Which of these 10 crystals that contain bromine has a band gap of 6.1 eV, within 0.2 eV? We find out by calculating one candidate after another with B3LYP in VASP 6.6.1. The geometries come from an earlier relaxation with PBEsol, not from the method used for the values. The mean atomic mass of every candidate is already known:

| candidate | mean atomic mass (u) |
|---|---|
| Cu2IBr (R3m) | 83.5 |
| SrBrF (P4/nmm) | 62.2 |
| Ag2IBr (R3m) | 105.6 |
| Tl2SiI5Br (I4mm) | 127.9 |
| NaBrF (I4/mmm) | 40.6 |
| RbPbI2Br (Pmmm) | 125.3 |
| Au2IBr (R3m) | 150.2 |
| Cs2AgBiBr6 (Fm-3m) | 106.2 |
| Cs2IBr (P4/mmm) | 118.2 |
| Cs2NaBiBr6 (Fm-3m) | 97.7 |

Among crystals that contain bromine, a higher mean atomic mass has mostly gone with a smaller band gap in earlier results, so the search uses that.

1. The first crystal calculated is Au2IBr. Result: 0.7 eV.
2. Too low, so we go to a lower mean atomic mass: SrBrF (62.2 u), which gives 6.8 eV.
3. Join the last two results with a straight line and the target falls at a mean atomic mass near 72.3 u. We take Cu2IBr, with 83.5 u, and get 2.4 eV.

So this is where the search stops. Going by the results so far and the rule we used to pick candidates, the crystal we want should have a mean atomic mass between 62.2 u and 83.5 u. None of the untried candidates falls in that range. The closest we got was SrBrF's, at 6.8 eV.